We look for the number of layers that brings the electron affinity of MoTe2 (P6_3/mmc) to 4.135 eV (tolerance 0.008 eV), calculating with LDA in Quantum ESPRESSO 7.5. The geometries used here had been relaxed with rVV10 first. The choice is limited to 1, 2, 3 and 4 layers. Settings in between can't be run.

We start at 4 layers and get 4.239 eV. Too high on the first run, at the edge of the range. Only one direction is left to search. With 3 layers, the result is 4.207 eV.

That step went the right way but not far enough, so the next run is further on, at 2 layers. It gives 4.138 eV. Close enough to the target of 4.135 eV. The search ends after three runs.